Question: which of the 11 films that contain sulfur has an electron affinity of 3.6 eV, within 0.1 eV? The electron affinity is calculated with PBE in VASP 6.6.1, one candidate at a time. All structures were first relaxed with PBEsol.

Band gap of the candidates, from earlier calculations:

```
candidate	crystal structure	film	band gap (eV)
Zn2TeS(11-20)	P3m1	8.1 Å	2.043
Ba3Sr2S5(110)	–	11 Å, Sr at the surface	1.652
NaBiS2(11-20)	R-3m	4.0 Å	2.333
CdHgTeS(11-20)	R3m	8.7 Å	0.941
KBiS2(11-20)	R-3m	12.3 Å	1.846
GeSnSeS(11-20)	R3m	8.0 Å	0.792
Pb3Te2S(100)	I4/mmm	4.5 Å	1.109
Be3CdSeS3(11-20)	R3m	9.0 Å	1.750
Pb5SeS4(11-20)	R-3m	8.4 Å	1.243
PbSO3(010)	P2_1/m	10.6 Å	3.138
Mg2Si2SO5(100)	–	12 Å, S at the surface	2.545
```

The choice is guided by earlier results for films that contain sulfur, in which those with a larger band gap mostly have a smaller electron affinity.

For Mg2Si2SO5(100), the first candidate, the electron affinity is 3.3 eV.

The result falls short of the target. Next: Zn2TeS(11-20), whose band gap is smaller (2.043 eV). Result: 3.4 eV.

The linear estimate for the band gap is about 1.039 eV, and of the remaining candidates Pb3Te2S(100) comes nearest, with 1.109 eV. It gives 3.6 eV.

The target is 3.6 eV, and this crystal meets it. Total: three runs.